## Effective electron mass among crystals of three elements

Which of 13 crystals of three elements has an effective electron mass of 0.24 mₑ, within 0.01 mₑ? Candidates are calculated one by one with PBEsol in Quantum ESPRESSO.

Earlier calculations supply minimum direct gap for all candidates, listed below.

```
candidate,minimum direct gap (eV)
Al2GaSb3 (P3m1),0.51
Zr3Sn3N8 (R-3m),1.76
GaCuO2 (R-3m),1.71
BaZn2P2 (P-3m1),0.78
Al2InN3 (Cc),2.00
Li2GeN2 (I4/mmm),2.14
NaReO4 (I4_1/a),3.66
NaTaN2 (R-3m),1.89
SrMgTe2 (R-3m),2.05
K5CuSe3 (P-62m),0.65
Si3GeO8 (P3m1),4.78
LiScS2 (R-3m),2.37
BaSr2O3 (P-3m1),2.63
```

Earlier results for crystals of three elements show that a larger minimum direct gap mostly comes with a larger effective electron mass. This guides the choice of candidate.

First candidate: Si3GeO8. Effective electron mass: 0.58 mₑ. Result too high. Next candidate NaReO4, minimum direct gap 3.66 eV, smaller than before. Result 3.12 mₑ. Against expectation, NaReO4 lands further from the target. So minimum direct gap is not the only factor. Result too high. Next candidate Al2GaSb3, minimum direct gap 0.51 eV, smaller than before. Result 0.05 mₑ. A straight line through the last two results puts the target at a minimum direct gap of about 0.70 eV. Closest remaining: K5CuSe3 (0.65 eV), giving 0.24 mₑ. That matches the target of 0.24 mₑ, so this crystal is the answer. Search closed after four runs.